Finding the biaxial strain in the (0001) plane that gives ScCl3 (R-3) a target volume per atom

We want to find the biaxial strain in the (0001) plane at which ScCl3 (R-3) has a volume per atom of 26.61 Å³, to within 0.10 Å³, using r2SCAN+rVV10 in the unnamed plane-wave code. The settings open to us are 0, +1.5, +3 and +4.5 %, and no runs are possible in between.

A first run at 0 % comes out at 25.54 Å³. Our current value is too low. Physics points the way here: stretching a crystal usually gives it more volume. Following that, we moved to +3 % and obtained 26.86 Å³. The target now lies between the results at 0 % and +3 %, so the next run is at +1.5 %, between the two. It gives 26.19 Å³. Between the neighbouring settings +1.5 % and +3 % the result passes the target of 26.61 Å³, yet neither of them lands within the tolerance. The closest we can get is +3 %, which gives 26.86 Å³. A linear estimate between the two places the target at about +2.4 %.